At what pressure does the shear modulus of BaTiO3 (R3m) come to 87.34 GPa, within a tolerance of 4.00 GPa? Calculations with PBEsol in VASP are used to find out. Calculations for this entry are available only at 0, 4, 8 and 16 GPa.

A first calculation at 0 GPa returns 60.01 GPa. The opening run sat at the end of the available range and fell short of the target. Only one direction is left to try, so 4 GPa follows, with a result of 79.92 GPa. Still short of the target after a step in the right direction, the next run goes on to 16 GPa and gives 144.69 GPa. The results at 4 GPa and 16 GPa enclose the target. The run at 8 GPa, which lies between them, comes out at 97.88 GPa. This search does not end in a match. The results for the neighbouring settings 4 GPa and 8 GPa lie on either side of the target of 87.34 GPa, each outside the tolerance. The nearer is 4 GPa at 79.92 GPa. By linear interpolation, the target corresponds to about 5.7 GPa.